At which strain along [0001] under uniaxial stress does the transverse strain of AlInO3 (P6_3/mmc) reach 0.139 %, within 0.030 %? You answer this with PET-OMat-S calculations in UPET 0.3.1. You can run the calculation only at -1, -0.5, +0.5 and +1 %.

Run one uses +1 % and returns -0.303 %. So far the result is too low. We know that a crystal that is stretched in one direction usually shrinks across it. This tells us which side to search, and the next run uses +0.5 %, which gives -0.161 %.

The last two runs, joined by a straight line, suggest about -0.56 %. The closest available choice is -0.5 %, and it yields 0.138 %. The value is within the tolerance, and the search ends after three runs.